## Screening crystals that contain thorium by elastic constant C33

Among 11 crystals that contain thorium, which one reaches an elastic constant C33 of 167 GPa, to within 7 GPa? Candidates are calculated one by one with PET-OMat-S in UPET 0.3.1. Earlier calculations provide the mean nearest-neighbour distance for all candidates, listed here.

```
candidate  structure  mean nearest-neighbour distance (Å)
ThSb2         P4/nmm                                 3.19
ThCoSn         P-62m                                 2.85
ThPt5         P6/mmm                                 2.78
ThCu2         P6/mmm                                 2.71
Th5Sn3      P6_3/mcm                                 3.22
ThNiPb         P-62m                                 2.89
ThFe2         I4/mmm                                 2.64
ThAl8Pd4      I4/mmm                                 2.68
ThFe2Si2      I4/mmm                                 2.46
ThInTe        P4/nmm                                 3.16
ThNi5         P6/mmm                                 2.51
```

For crystals that contain thorium, those whose mean nearest-neighbour distance is larger have mostly had an elastic constant C33 that is lower, according to earlier results. That guides which candidate comes next. Starting with ThNi5, the elastic constant C33 is 275 GPa. That is too high, so the next candidate should have a larger mean nearest-neighbour distance: ThCoSn, with 2.85 Å. It gives 172 GPa. That matches the target of 167 GPa, and the search stops after two runs.